# Share of Ca replaced by Pb and the density of Ca (fcc)

Calculations with PBEsol in VASP show at which share of Ca replaced by Pb the density of Ca (fcc) comes to 7.26 g/cm³, within 0.50 g/cm³. Only the settings 0, 25, 50, 75 and 100 % are available for runs.

The search begins at 25 %, with a result of 4.36 g/cm³.

This value is too low. With only one run, the direction is open. A second run at 50 % gives 7.15 g/cm³.

This is within the tolerance, and the search ends.